# Finding a match for a given minimum direct gap in crystals of four elements

Search among 13 crystals of four elements for a minimum direct gap of 1.17 eV, tolerance 0.10 eV. Method: PBE in VASP, one candidate per run. The candidates and their mean nearest-neighbour distance, as found in earlier calculations, are as follows.

| candidate | mean nearest-neighbour distance (Å) |
|---|---|
| Sc2GaInN4 (I-4m2) | 2.1847 |
| CsSbH2O4 (P2_1) | 1.5255 |
| TiSiN2O (Cm) | 1.7310 |
| Zr4Co4BiSb3 (P-43m) | 2.6421 |
| Cs4VInP4 (I222) | 2.7929 |
| Sc2InBN4 (I-4m2) | 1.8648 |
| Zr2HfSi3C6 (P31m) | 1.9613 |
| Sc4AlGa3N8 (P-4) | 2.0019 |
| Ca2Mg4Bi3Sb (Cm) | 2.9939 |
| Na3ScBr4F2 (I4/mmm) | 2.4596 |
| KLiSO4 (P6_3) | 1.7545 |
| HfPtSe2S2 (Imm2) | 2.4820 |
| LaLuNb2O8 (I-4) | 1.9688 |

The choice follows a trend seen in earlier results. For crystals of four elements, those with a larger mean nearest-neighbour distance mostly have a smaller minimum direct gap.

The first run is on Sc2GaInN4. It gives 1.63 eV.

The result is above target. We move to a larger mean nearest-neighbour distance and pick Na3ScBr4F2 (2.4596 Å). Result: 3.57 eV.

The result for Na3ScBr4F2 moved away from the target, against the rule of thumb. The mean nearest-neighbour distance does not decide alone. The search continues. As the value is too high, I went on to Cs4VInP4, whose mean nearest-neighbour distance of 2.7929 Å is larger. The calculation gives 0.27 eV.

The last two results, on a straight line, point to a mean nearest-neighbour distance of about 2.7020 Å. Zr4Co4BiSb3 (2.6421 Å) is nearest and gives 1.17 eV.

This crystal fits the target 1.17 eV. The search ends here, after four runs.